Crystals of space group Pa-3 screened by minimum direct gap

The aim is to find, among 9 crystals of space group Pa-3, one with a minimum direct gap of 2.1 eV, within 0.2 eV. Candidates are calculated one after another with HSE06@PBE in GPAW. The crystal structures were relaxed beforehand with r2SCAN.

For each candidate, the mean atomic mass is already available:

```
candidate  mean atomic mass (u)
MgF2                       20.8
AlHO2                      15.0
RuS2                       55.1
RuSe2                      86.3
SnTe2O6                    52.2
AlAs                       51.0
SnS2O6                     31.0
MgTe2                      93.2
SnSe2O6                    41.4
```

The search relies on a trend seen in earlier results for crystals of space group Pa-3. Those with a higher mean atomic mass mostly have a smaller minimum direct gap.

1. The search starts with RuSe2, which gives 1.3 eV.
2. Since the value is too low, RuS2 is chosen next for its lower mean atomic mass, 55.1 u. It gives 2.1 eV.

That matches the target of 2.1 eV, so this is the crystal sought. The search stops here.